To find the strain along [0001] under uniaxial stress for which the uniaxial stress of FeB2 (P6/mmm) equals 1.5 GPa within 0.2 GPa, we run a series of CHGNet 0.3.0 calculations in the chgnet package. The calculations are limited to a fixed set of settings, namely -2.4, -1.2, +1.2 and +2.4 %.

At +1.2 %, the starting point, the result is 1.0 GPa. It is well established that more stretching needs more tensile stress. With the current value too low, the sensible next choice is +2.4 %, and it yields 1.5 GPa. That is within the tolerance, so the search stops here.